Setting the volume per atom of SiGe3 (P3m1): a search over biaxial strain in the (0001) plane

At which biaxial strain in the (0001) plane does the volume per atom of SiGe3 (P3m1) reach 21.418 Å³, within 0.080 Å³? This is answered with r2SCAN calculations in VASP. Runs are available only at -4.5, -3, -1.5 and 0 %.

Starting at −3 %, the calculation gives 20.889 Å³. The result so far is too low, and stretching a crystal usually gives it more volume. This points to 0 %, which gives 22.015 Å³.

By a linear estimate the target lies at about −1.6 %. The next run is at the nearest available setting, −1.5 %: 21.442 Å³. The target was 21.418 Å³. This result is within tolerance, and the search stops here.